**Looking through crystals that contain cadmium for the right maximum zone-centre phonon frequency without LO shift**

Which of these 12 crystals that contain cadmium has a maximum zone-centre phonon frequency without LO shift of 1101.2 cm⁻¹, within 20.0 cm⁻¹? I calculated the maximum zone-centre phonon frequency without LO shift one candidate at a time with PBEsol in VASP. We already have the mean nearest-neighbour distance for all candidates from earlier calculations:

| candidate | structure | mean nearest-neighbour distance (Å) |
|---|---|---|
| BeCdNCl | P3m1 | 1.88 |
| BaCd2As2 | P-3m1 | 2.84 |
| BeCdSeS | R3m | 2.23 |
| Cd2Rh | P4/mmm | 2.71 |
| BeCd2SeS2 | P3m1 | 2.33 |
| CdNi3C | Pm-3m | 2.06 |
| ZnCd3Te3Se | R3m | 2.68 |
| Mg3CdTe4 | Cm | 2.79 |
| InCd2CuSe4 | I-42m | 2.49 |
| CdCu2S2 | I4/mmm | 2.48 |
| Tl2CdCl4 | I4/mmm | 2.69 |
| ZnCd3S4 | P-43m | 2.41 |

Guide for the choice: in earlier results for crystals that contain cadmium, those with a larger mean nearest-neighbour distance mostly have a lower maximum zone-centre phonon frequency without LO shift.

The first run is for ZnCd3S4: 298.2 cm⁻¹. Too low. Going to a smaller mean nearest-neighbour distance, I picked BeCdNCl (1.88 Å), which gives 1095.5 cm⁻¹. This result fits, so this crystal is the answer and the search ends.